We want the biaxial strain in the (010) plane at which the density of Mn3FeP4 (Pm) comes to 6.088 g/cm³, give or take 0.008 g/cm³. Calculations with PBE in the unnamed plane-wave code should tell us. The settings available for runs are -0.75, 0, +0.75 and +1.5 %, and only those.

The first run, at 0 %, gives 6.065 g/cm³.

So far the result is too low. We know that stretching a crystal usually lowers its density, so that points to -0.75 % as the next setting. It gives 6.104 g/cm³. Neither -0.75 % nor 0 % gets within the tolerance, although the target of 6.088 g/cm³ lies between their results. The closer of the two is -0.75 % (6.104 g/cm³). Drawing a straight line between them, the target would be reached at roughly -0.44 %.